Calculations with LDA in CP2K 2026.2 were used to determine the biaxial strain in the (0001) plane at which TiAsCl (P3m1) attains a volume per atom of 19.66 Å³, within 0.03 Å³. Within this study, runs can be made at -1, -0.5, 0, +0.5 and +1 % and at no other setting.

A first calculation at +1 % results in 19.80 Å³. At this stage the result was too high. It is known that stretching a crystal usually gives it more volume, so 0 % was chosen next, giving 19.50 Å³. A straight line through the last two runs reaches the target at about +0.53 %. The nearest available setting, +0.5 %, gives 19.65 Å³. Since this result is within the tolerance, no further runs were needed. In total, the search took three runs.